Task: find which of 9 crystals that contain nitrogen has a mean nearest-neighbour distance of 1.867 Å, within 0.020 Å. The mean nearest-neighbour distance is calculated for one candidate at a time, with PET-OMat-S in UPET. The table lists the known mean atomic mass of each candidate.

```
candidate,mean atomic mass (u)
HfSi5N8 (R-3m),31
Zr4Mo2BN (P-3m1),73
HfGeN2 (P4/mmm),70
TaNbGa2N4 (P-6m2),59
CrWMo2N4 (P-3m1),60
ScAlIn2N4 (R3m),45
Zr3Si2GeN8 (Pm),37
SiGeSn2N4 (Pmc2_1),49
Al3Ga2In3N8 (Cm),42
```

In earlier results for crystals that contain nitrogen, mean atomic mass and mean nearest-neighbour distance mostly rise together. A higher mean atomic mass points to a larger mean nearest-neighbour distance. The next candidate is picked on that basis.

We start with CrWMo2N4. Result: 2.140 Å. Too high, so we look for a lower mean atomic mass. Al3Ga2In3N8 has 42 u. It gives 1.964 Å. A linear estimate puts the target at about 32 u in mean atomic mass. The nearest candidate left is HfSi5N8, with 31 u. Result: 1.853 Å. This is the crystal that was looked for. The search ends after three runs.